A defect formation energy of 2.604 eV, within 0.100 eV, is the target for a search among 14 nitrogen vacancies. Each candidate is calculated in turn with PET-OMat-S in UPET 0.3.1.

The table below lists the outward shift of the neighbours of each candidate, taken from earlier calculations.

```
candidate   crystal structure                                                     defect  mean outward shift of neighbours (Å)
Sc2AlInN4                Pmm2                  N vacancy (site 1 of 4), cell of 31 atoms                                -0.012
Ta3Nb2VN6                  P3   N vacancy (next to 1 Nb, 3 Ta and 1 V), cell of 35 atoms                                -0.005
ScIn2N3                Cmc2_1                  N vacancy (site 1 of 3), cell of 23 atoms                                -0.048
Ga5InN6                  P3m1                  N vacancy (site 5 of 6), cell of 47 atoms                                 0.000
W2MoN3                  P-6m2                  N vacancy (next to 6 W), cell of 23 atoms                                -0.049
Al3PN2                   P3m1                  N vacancy (site 1 of 4), cell of 35 atoms                                 0.023
Sc3InN4                  Pmmm                  N vacancy (site 3 of 3), cell of 31 atoms                                -0.005
Si5GeN8                  R-3m                 N vacancy (next to 4 Si), cell of 27 atoms                                 0.030
TiN                 NiAs type                                N vacancy, cell of 47 atoms                                 0.055
Si2GeSn3N8               Imm2  N vacancy (next to 1 Ge, 1 Si and 2 Sn), cell of 27 atoms                                 0.024
Al5InN6                    Cm                  N vacancy (site 3 of 6), cell of 35 atoms                                 0.031
AlGa2N3                  P3m1                  N vacancy (site 4 of 6), cell of 47 atoms                                 0.015
Si3GeSn2N8                 Pm                  N vacancy (site 3 of 8), cell of 27 atoms                                 0.036
Zr2HfTiN4                Pmm2                  N vacancy (site 3 of 4), cell of 31 atoms                                 0.074
```

For nitrogen vacancies, earlier results indicate that the defect formation energy is mostly higher where the outward shift of the neighbours is larger. Candidates are chosen accordingly. The first candidate is the N vacancy in Si3GeSn2N8, with a calculated defect formation energy of 2.974 eV. As the last value lies above the target, the N vacancy in Al3PN2, with a smaller outward shift of the neighbours of 0.023 Å, follows. It yields 4.849 eV. Contrary to the rule of thumb, the value for the N vacancy in Al3PN2 lies further from the target. The outward shift of the neighbours is therefore not the only factor, and the search goes on. With the result too high, the N vacancy in W2MoN3 is calculated next, as its outward shift of the neighbours of -0.049 Å is smaller. The value obtained is 0.419 eV. A straight-line estimate through the last two results gives an outward shift of the neighbours of about -0.013 Å. The nearest remaining candidate, the N vacancy in Sc2AlInN4 at -0.012 Å, yields 2.048 eV. A straight line through the last two results puts the target at an outward shift of the neighbours of about 0.001 Å. Of the remaining candidates, the N vacancy in Ga5InN6 comes nearest (0.000 Å) and gives 2.675 eV. The crystal sought is thereby found, and no further candidates are examined.